Using PBEsol in PySCF 2.15.1, I search for the pressure that gives Li2O (antifluorite) a band gap of 5.17 eV, with a tolerance of 0.01 eV. The geometries come from a prior relaxation carried out with r2SCAN. In this workflow I am limited to the settings 0, 1.5, 3, 4.5 and 6 GPa.

At 6 GPa, the first calculation yields 5.25 eV.

Because the first run, at the end of the range, gave a value that was too high, I could only move in one direction. I chose 4.5 GPa and obtained 5.22 eV.

Drawing a straight line through the last two points, I expect the target at about 2.0 GPa. The run at 1.5 GPa, the nearest setting, gives 5.16 eV.

That is within the tolerance, so the search stops here.